Matching a target density within a set of crystals that contain lutetium

Sequential PET-OMAD-S calculations in UPET are used to identify, among 12 crystals that contain lutetium, a crystal with a density of 9.388 g/cm³ within 0.200 g/cm³. Known values of mean atomic mass for all candidates are as follows.

```
candidate           mean atomic mass (u)
Lu3TiH8 (Pm-3m)                     48.4
LuPd2Pb (Heusler)                  148.8
LaLu2YO6 (Pm)                       67.4
LuMg2B6 (Cmmm)                      32.0
Lu3ZrN4 (Pm-3m)                     84.0
LuAlO3 (P6_3/mmc)                   50.0
Lu2SeS (P4/mmm)                    115.2
LuH2Cl (P6/mmm)                     53.1
LuBi2BrO4 (P4/mmm)                  92.1
LuInN2 (P3m1)                       79.5
LuTlS2 (R-3m)                      110.9
LuAsO4 (I4_1/amd)                   52.3
```

Candidates are ordered using a trend found earlier for crystals that contain lutetium, in which a higher mean atomic mass mostly goes with a higher density. Starting with LuBi2BrO4, the density is 9.057 g/cm³. The value falls short of the target. LuTlS2, whose mean atomic mass is higher at 110.9 u, is calculated next. It gives 7.734 g/cm³. Contrary to the rule, the result for LuTlS2 is further from the target. Mean atomic mass therefore does not fully control the result. Since the value is too low, LuPd2Pb is taken next for its higher mean atomic mass of 148.8 u. The result is 13.018 g/cm³. A straight line through the last two results places the target at a mean atomic mass of about 122.8 u. The closest remaining candidate is Lu2SeS (115.2 u), which gives 9.347 g/cm³. This crystal meets the criterion. The search ends after four runs.